Question: at which strain along [11-20] under uniaxial stress does the density of HfNb5N6 (P-6m2) reach 9.13 g/cm³, within 0.01 g/cm³? We answer this with MACE-MPA-0 calculations in MACE. The list of possible settings is fixed: -1.2, 0, +1.2 and +2.4 %. Runs at other settings are not possible.

The first run, at 0 %, gives 9.18 g/cm³. The search stands at a value that is too high. It is known that stretching a crystal usually lowers its density. Following that, the next setting is +2.4 %. It gives 9.08 g/cm³. The last two runs suggest, by a straight line, a setting of about +1.2 %. The closest we can use is +1.2 %. It gives 9.13 g/cm³. This matches 9.13 g/cm³ within the tolerance. No further runs are needed.